**Value of pressure giving a required lattice parameter c for In2PI (P3m1)**

Sought: the pressure at which In2PI (P3m1) has a lattice parameter c of 22.9846 Å, within 0.0800 Å. Calculated with PBE+D3(BJ) in GPAW 26.7.0. Runs are possible only at the following settings: 0, 1.5, 3, 4.5 and 6 GPa.

A first run at 3 GPa yields 22.5794 Å. So far the result is too low, and because pressure usually shortens the lattice parameters, the search moves to 1.5 GPa: 23.0383 Å. This meets the target within the tolerance. The search ends after two runs. Between the runs, 22.9846 Å is reached at about 1.68 GPa by interpolation.